We asked at which biaxial strain in the (001) plane the in-plane stress of Sc2GeTe2Se2 (I-4m2) reaches -1.7 GPa, to within 0.3 GPa, and answered this with PET-OMat-S calculations in UPET. Runs could be performed only at -2, -1, +1 and +2 %.

The search begins at -2 %, with a result of -3.2 GPa. At this point the value is too low. It is known that more stretching needs more tensile stress. Following this, we chose -1 %, which gives -1.5 GPa. That result lies within the tolerance, so the search stops after two runs. Between the runs, an interpolated estimate for exactly -1.7 GPa is about -1.12 %.